### Determination of the share of Ru replaced by Ir at which Fe2NiRu (P4/mmm) attains a target net spin moment per atom

Target: a net spin moment per atom of 1.673 μB (tolerance 0.020 μB) for Fe2NiRu (P4/mmm), adjusted through the share of Ru replaced by Ir. Method: PBEsol, the unnamed code. Calculations are available only at 0, 33.3, 66.7 and 100 %.

The first run, at 0 %, gives 1.279 μB. An end setting was used first and its value is too low. Only one side is left to search, and 33.3 % comes next, with 1.325 μB.

The target has not yet been reached in this direction. A run further on, at 100 %, gives 1.670 μB. This is within the tolerance, and the search ends after three runs.